Here the question is which crystal among 9 crystals that contain germanium reaches a Debye temperature of 538.29 K, within 20.00 K. We calculate the Debye temperature candidate by candidate with PET-OMAD-S in UPET 0.3.1. Before starting, we gather the volume per atom of each candidate from earlier calculations in the following table.

\begin{tabular}{lrr}
\hline
candidate & structure & volume per atom (Å³) \\
\hline
W2MoSi4Ge2 & Fmm2 & 13.86 \\
Mg2SiGeO6 & R3 & 9.31 \\
BaScGeH & P-6m2 & 22.11 \\
Si3Ge3Sn4 & Imm2 & 26.30 \\
MgGeO3 & R-3 & 9.79 \\
Pt2Ge & I4/mmm & 16.41 \\
GeSnSe2 & P4/mmm & 23.93 \\
Si4GeSn & C222\_1 & 22.48 \\
Si3Ge2Sn & Imm2 & 22.98 \\
\hline
\end{tabular}

Among crystals that contain germanium, earlier results show that the Debye temperature is mostly lower when the volume per atom is larger, which gives us a sensible order in which to test the candidates.

We start with Mg2SiGeO6, whose Debye temperature comes out as 779.55 K.

Because the value is above the target, we look for a larger volume per atom and take Pt2Ge (16.41 Å³). Its result is 244.35 K.

From the last two results, a linear estimate gives a volume per atom of roughly 12.51 Å³. Among the candidates left, W2MoSi4Ge2 is nearest with 13.86 Å³. The result is 548.76 K.

At 548.76 K, the result for W2MoSi4Ge2 meets the target of 538.29 K, and the search is complete after three runs.